We search 13 crystals that contain silicon for a minimum direct gap of 6.6 eV, within 0.3 eV, and calculate the minimum direct gap for one candidate at a time with r2SCAN in VASP 6.6.1.

The table below lists the known mean atomic mass of each candidate.

| candidate | structure | mean atomic mass (u) |
|---|---|---|
| CaSiF6 | Fm-3m | 22.77 |
| Sr3SiO | Imma | 61.39 |
| Si7GeC8 | R3m | 22.83 |
| Na2MgSiO4 | C222_1 | 20.30 |
| CdAg2SiTe4 | I-4 | 108.33 |
| GaCuSiO4 | C2/m | 32.19 |
| Si2GeSnO8 | Pm | 31.29 |
| LiAlSi | half-Heusler | 20.67 |
| SiCO4 | P2_1 | 17.35 |
| SiO2 | P6_422 | 20.03 |
| Si5Ge6Sn | Cm | 57.91 |
| TiSiO4 | Pmc2_1 | 23.32 |
| SiGe2 | Pmn2_1 | 57.78 |

The choice follows a trend from earlier results. In crystals that contain silicon, the minimum direct gap is mostly smaller when the mean atomic mass is higher.

1. The first candidate is TiSiO4, and its minimum direct gap is 4.2 eV.
2. To raise the result, we look for a crystal with a lower mean atomic mass. SiCO4, at 17.35 u, gives 7.4 eV.
3. From a linear estimate based on the last two results, we expect the target near a mean atomic mass of 18.84 u. The nearest remaining candidate is SiO2, at 20.03 u, which yields 6.5 eV.

At 6.5 eV, SiO2 matches the target of 6.6 eV within the tolerance. In all, we make three runs.